Which of the crystals that contain caesium has the wanted band gap

I looked for a crystal among 10 crystals that contain caesium with a band gap of 1.79 eV within 0.20 eV, calculating one candidate at a time with r2SCAN in VASP 6.6.1.

For every candidate, the mean atomic mass is known in advance:

<table>
<tr><th>candidate</th><th>mean atomic mass (u)</th></tr>
<tr><td>CsCrS2 (R-3m)</td><td>62.3</td></tr>
<tr><td>Cs2AuPCl6 (P4/mmm)</td><td>70.6</td></tr>
<tr><td>CsKAu2 (P4/mmm)</td><td>141.5</td></tr>
<tr><td>Cs2SnPbBr2Cl4 (I4/mmm)</td><td>89.3</td></tr>
<tr><td>Cs2ZrF6 (P-3m1)</td><td>52.3</td></tr>
<tr><td>CsLuSeS (P2/m)</td><td>104.7</td></tr>
<tr><td>Cs3RbAs4O8 (Pm)</td><td>57.0</td></tr>
<tr><td>Cs3InBr6 (Fm-3m)</td><td>99.3</td></tr>
<tr><td>CsNiF3 (cubic perovskite)</td><td>49.7</td></tr>
<tr><td>Cs2LiScCl6 (R-3m)</td><td>53.0</td></tr>
</table>

The choice of candidates rests on earlier results for crystals that contain caesium: those with a higher mean atomic mass mostly have a smaller band gap.

For Cs3RbAs4O8, the first candidate, the result is 4.24 eV. That is too high, so the next candidate has a higher mean atomic mass: Cs2SnPbBr2Cl4, at 89.3 u. It gives 1.35 eV. The value is too low, so a lower mean atomic mass is needed. Cs2AuPCl6, at 70.6 u, gives 0.00 eV. Contrary to expectation from mean atomic mass, the result for Cs2AuPCl6 lies further from the target. The search continues with another candidate. Since the value is too low, the next choice is CsCrS2, whose mean atomic mass is lower at 62.3 u. The result is 1.67 eV. This is the crystal in question. The search is finished after four runs.